We want the biaxial strain in the (001) plane at which VC (rock salt) has a density of 6.03 g/cm³, to within 0.02 g/cm³. To find it we run PET-MAD-S 1.6 in UPET at several settings. Calculations can be done at -1.6, -0.8, 0, +0.8 and +1.6 %, and at no other setting.

Starting point: 0 %, which gives 5.87 g/cm³. The current result is too low. It helps to recall that stretching a crystal usually lowers its density. Following that, we moved to -0.8 %, with a result of 5.96 g/cm³. A straight line through the last two runs reaches the target at about -1.42 %. The nearest setting we can use is -1.6 %, and it gives 6.04 g/cm³. The result lies within the tolerance, and we stop the search at this point.

To keep the record complete, every run described above appears in the table below, earliest first.

```
strain (%)  density (g/cm³)
0                      5.87
-0.8                   5.96
-1.6                   6.04
```